Calculations with r2SCAN+D3(BJ) in VASP are used to find the pressure at which the lattice parameter c of B2PN (P-6m2) is 6.85 Å, within 0.03 Å. The available runs are restricted to 0, 1, 2 and 4 GPa, and no intermediate settings can be computed.

At 0 GPa, the first calculation yields 7.22 Å.
The current value is too high. It is known that pressure usually shortens the lattice parameters. The search therefore moves to 2 GPa, which yields 6.83 Å.
With this result inside the tolerance, the search ends.